Using VASP with PBEsol, runs at several settings were made to find the strain along [0001] under uniaxial stress at which the density of GaAlN2 (P3m1) is 4.68 g/cm³, within 0.01 g/cm³. Only the settings -1, 0, +1 and +2 % were available for the runs.

I started with a run at +1 %, which gives 4.71 g/cm³. It is known that stretching a crystal usually lowers its density. As the current value was too high, this pointed towards +2 %, and that run returned 4.68 g/cm³. That is within the tolerance, so this run concluded the search.